For HfTeSe (single layer), the aim was to find the biaxial strain in its plane at which the mean nearest-neighbour distance reaches 2.7661 Å, to within 0.0020 Å. The calculations were made with r2SCAN in GPAW 26.7.0. As it stands, we can compute results at 0, +1.2, +2.4 and +4.8 % and at no other settings.

A first run at 0 % gave a value of 2.7467 Å.

With the result too low, I relied on the fact that stretching a crystal usually moves its atoms apart. That points towards +2.4 %, which gave 2.7674 Å.

At +2.4 % the value of 2.7674 Å meets the target of 2.7661 Å, and the search was complete after two runs.

An interpolation between the runs puts the setting for exactly 2.7661 Å at about +2.25 %.